## A search among crystals that contain indium for a chosen maximum zone-centre phonon frequency without LO shift

Among 8 crystals that contain indium, I looked for one with a maximum zone-centre phonon frequency without LO shift of 736.38 cm⁻¹, within 20.00 cm⁻¹, calculating the maximum zone-centre phonon frequency without LO shift with PBE in Quantum ESPRESSO for one candidate at a time.

From earlier calculations, the volume per atom of every candidate is already known. The values are as follows.

```
candidate          volume per atom (Å³)
InCuO2 (R-3m)                     14.13
LiIn (Fd-3m)                      20.53
AlInO3 (C2/m)                     12.17
In2CdO4 (spinel)                  14.38
InBP2 (P-4m2)                     18.10
YScInN3 (P-3m1)                   13.10
YIn3 (Cu3Au type)                 25.12
InB2PN2 (P3m1)                    11.23
```

The search was guided by a trend seen in earlier results for crystals that contain indium, namely that a larger volume per atom mostly comes with a lower maximum zone-centre phonon frequency without LO shift.

The first candidate was YScInN3, for which the maximum zone-centre phonon frequency without LO shift came out as 585.59 cm⁻¹. As the value was too low, I moved to InB2PN2, whose volume per atom of 11.23 Å³ is smaller. It gave 941.32 cm⁻¹. Joining the last two results by a straight line suggests a volume per atom of about 12.31 Å³. I took AlInO3 (12.17 Å³), the nearest of those left, and obtained 759.52 cm⁻¹. I regret that the search ended without finding a crystal that meets the requirement. By the rule that guided it and by the results obtained, the volume per atom of the wanted crystal should fall between 12.17 Å³ and 13.10 Å³. No untried candidate lies in that interval. Of all the crystals computed, AlInO3 came closest, with 759.52 cm⁻¹.